For AlIn2N3 (P-3m1), the pressure is changed until the volume per atom comes to 11.345 Å³, within 0.020 Å³. Method: MACE-MPA-0. Program: MACE 0.3.16. Runs are available only at 0, 2, 4 and 8 GPa.

At 0 GPa, the first run gives 11.454 Å³.

So far the value is too high. The search moves to 2 GPa because pressure lowers the volume per atom. Result: 11.341 Å³. This is within the tolerance. The search ends.